# Linear thermal expansion coefficient at 300 K search among crystals of space group P6/mmm

Goal: a linear thermal expansion coefficient at 300 K of 5.84 ×10⁻⁶/K, within 0.10 ×10⁻⁶/K, among 9 crystals of space group P6/mmm. Method PBEsol, program VASP, one crystal per run.

From earlier calculations, shear modulus is already available for each candidate:

| candidate | shear modulus (GPa) |
|---|---|
| Hf3TaB8 | 244.0 |
| TiB2 | 269.6 |
| ZrB2 | 242.8 |
| Mg3ScB8 | 144.7 |
| LaGa2 | 56.6 |
| YCo3B2 | 132.0 |
| MgSc3B8 | 182.0 |
| HfB2 | 257.5 |
| ScHf3B8 | 253.7 |

Among crystals of space group P6/mmm, those with a higher shear modulus have mostly had a smaller linear thermal expansion coefficient at 300 K in earlier results, so the search uses shear modulus as a guide.

Mg3ScB8 first. Result 7.26 ×10⁻⁶/K. Above target, so higher shear modulus next: MgSc3B8, shear modulus 182.0 GPa, gives 6.08 ×10⁻⁶/K. Too high, so the search moves to a higher shear modulus. ZrB2, with 242.8 GPa, gives 4.67 ×10⁻⁶/K. End of search, no crystal found. Bounds on shear modulus implied by the results and the guiding rule: 182.0 GPa to 242.8 GPa. No untried candidate lies inside these bounds. Closest: MgSc3B8 (6.08 ×10⁻⁶/K).